This workflow looks for the biaxial strain in the (111) plane that brings the electronic permittivity of AlN (zinc blende) to 4.559, with a tolerance of 0.007. The calculations use PW91 in VASP. Runs are available only at the following settings: -2, -1, 0, +1 and +2 %.

The first run, at 0 %, gives 4.584.
The result lies above the target. With only one run, the direction is not yet known, so the next run is placed at −2 %. It gives 4.530.
The last two results define a straight line that reaches the target at about −0.9 %. Since the closest setting available is −1 %, the next run uses it and gives 4.554.
That is close enough to the target of 4.559, and the search stops after three runs.